Which of 11 crystals of space group Cm has a band gap of 0.975 eV, within 0.050 eV? The candidates were calculated one at a time with PBEsol+D3(BJ) in GPAW to answer this. The calculations start from structures that had already been relaxed with PBE. The following table gives the known mean atomic mass of each candidate.

```
candidate	mean atomic mass (u)
Al2AsP	40.0
Al2Ga3As4P	59.4
GaAlN2	31.2
Ga7InAs7P	72.4
In3SbAs2	102.7
AlIn2As2P	72.9
Mg2Cd2TeSe3	79.7
Al2In3As4P	72.9
Mg2Zn2TeSe3	68.0
Ga5InP6	54.1
Mg2Hg2TeSe3	101.8
```

Since earlier results for crystals of space group Cm mostly pair a higher mean atomic mass with a smaller band gap, candidates were chosen with this in mind. Mg2Hg2TeSe3 is taken first, and its band gap comes to 0.281 eV. Being too low, the result leads to AlIn2As2P, a candidate with a lower mean atomic mass of 72.9 u. Its calculation gives 0.399 eV. To raise the value, the search moves to a lower mean atomic mass and takes Al2Ga3As4P (59.4 u), which gives 0.977 eV. The value is close enough to 0.975 eV to identify this crystal as the one sought, after three runs.